In this example, runs with PBEsol in VASP are made at different settings of share of Zn replaced by Cd until the longitudinal speed of sound of ZnS (zinc blende) lies within 0.1 km/s of 5.0 km/s. The setting can take only the values 0, 25, 50, 75 and 100 %, and each run uses one of these.

The first run, at 100 %, gives 4.2 km/s. Since the first run sat at the end of the available range and fell short of the target, the remaining candidates all lie on one side. 50 % is taken next and yields 4.7 km/s.

A straight line through the last two runs reaches the target at about 20 %. The nearest available setting is 25 %, which gives 5.0 km/s. The result lies within the tolerance of the target value, and the search stops after three runs.

The table below lists all runs described above, in the order in which they were made.

```
share replaced (%)  longitudinal speed of sound (km/s)
100                                                4.2
50                                                 4.7
25                                                 5.0
```